The task is to find the strain along [0001] under uniaxial stress that gives Ga4InSbP4 (R3m) a uniaxial stress of 1.19 GPa within 0.10 GPa. Each run is a PET-OMAD-S calculation in UPET. The set of possible settings is fixed: -1, -0.5, +0.5 and +1 %.

A first calculation at +0.5 % returns 0.64 GPa. So far the value is too low. The next setting follows from the fact that more stretching needs more tensile stress, which points to +1 %. Its result is 1.22 GPa. That result is within the tolerance of the target, which ends the search.